### Tuning the volume per atom of Nb4AsP3 (C2) through the biaxial strain in the (001) plane

Using PET-OMat-S in UPET, we search for the biaxial strain in the (001) plane at which the volume per atom of Nb4AsP3 (C2) equals 16.35 Å³ to within 0.04 Å³. The calculations, however, can be carried out only at -3, -2, -1 and 0 %, so any answer has to come from among these settings.

We begin at 0 %, where the calculation yields 16.60 Å³. We know that stretching a crystal usually gives it more volume. With the current value too high, this points us toward -1 %, and the run there gives 16.34 Å³. That falls within the tolerance, so no further runs are needed, and the search is complete after two runs. By interpolation between the runs, we can place the exact value of 16.35 Å³ at roughly -0.96 %.